## Finding a crystal with a target maximum zone-centre phonon frequency without LO shift among crystals that contain antimony

Our question is which of 15 crystals that contain antimony has a maximum zone-centre phonon frequency without LO shift of 116 cm⁻¹, allowing a tolerance of 20 cm⁻¹. We calculate the maximum zone-centre phonon frequency without LO shift with PET-OMAD-S in UPET, one candidate after another. We can draw on earlier calculations here, since they give the bulk modulus of every candidate. The table that follows summarizes them.

```
candidate	bulk modulus (GPa)
KSbO3 (R-3)	68
Al2GaInSb4 (Pm)	49
AlB2SbP2 (P3m1)	105
Ga5Sb2As2P (R3m)	58
B4Sb3P (P-43m)	115
KPbSb (P4/nmm)	19
Bi3SbTe3Se3 (Cm)	30
SrSb2O6 (P-31m)	93
GaInSb2 (Cm)	44
KZnSb (P4/nmm)	24
AlIn4Sb5 (R3m)	42
Ga2InBiSb2 (P3m1)	43
PdPtPbSb (P3m1)	110
CaAuSb (half-Heusler)	62
GaSb (wurtzite)	48
```

A helpful pattern comes from earlier results for crystals that contain antimony: when the bulk modulus is higher, the maximum zone-centre phonon frequency without LO shift is mostly higher too. We use this to decide where to look. The first candidate is GaSb, and the calculation gives a maximum zone-centre phonon frequency without LO shift of 215 cm⁻¹. Since the result is too high, the next candidate should have a lower bulk modulus. Bi3SbTe3Se3, at 30 GPa, gives 167 cm⁻¹. To bring the value down toward the target, we pick a crystal with a lower bulk modulus, namely KZnSb with 24 GPa. It yields 173 cm⁻¹. The rule of thumb did not work for KZnSb, whose result lies further from the target. The bulk modulus is evidently not the whole story, and we keep searching. Since the result is too high, the next candidate should have a lower bulk modulus. KPbSb, at 19 GPa, gives 107 cm⁻¹. With this result we have found the crystal we were after, and no further calculations are needed. In total, the search for 116 cm⁻¹ took four runs.